Which of 10 films with (110) faces has an electron affinity of 4.019 eV, within 0.100 eV? The electron affinity is calculated with PBE in VASP, one candidate at a time.

From earlier calculations, the candidates have the following values of band gap:

<table>
<tr><th>candidate</th><th>crystal structure</th><th>film</th><th>band gap (eV)</th></tr>
<tr><td>CsTlICl(110)</td><td>P4mm</td><td>7.0 Å</td><td>3.3</td></tr>
<tr><td>InAs(110)</td><td>–</td><td>9 Å, As at the surface</td><td>0.8</td></tr>
<tr><td>CsI(110)</td><td>rock salt</td><td>13.9 Å</td><td>3.4</td></tr>
<tr><td>Al2O3(110)</td><td>C2/m</td><td>8.6 Å</td><td>3.2</td></tr>
<tr><td>Li3Sb(110)</td><td>Fm-3m</td><td>13.9 Å</td><td>1.0</td></tr>
<tr><td>ScAl2GaN4(110)</td><td>P4mm</td><td>10.7 Å</td><td>1.0</td></tr>
<tr><td>Cd5Te3Se2(110)</td><td>–</td><td>12 Å, Se at the surface</td><td>1.0</td></tr>
<tr><td>GePbSe2(110)</td><td>P4/mmm</td><td>6.0 Å</td><td>1.0</td></tr>
<tr><td>Ga2BiSb(110)</td><td>I-42d</td><td>8.9 Å</td><td>0.3</td></tr>
<tr><td>Pb2SeS(110)</td><td>P4mm</td><td>18.4 Å</td><td>1.0</td></tr>
</table>

The search is guided by a trend seen in earlier results for films with (110) faces: where the band gap is larger, the electron affinity is mostly smaller.

The calculation for CsI(110) comes first and yields 1.703 eV. Too low, so the search moves to a smaller band gap. The choice is Ga2BiSb(110), with 0.3 eV, which gives 3.988 eV. This crystal meets the target of 4.019 eV within the tolerance and is the one that was looked for.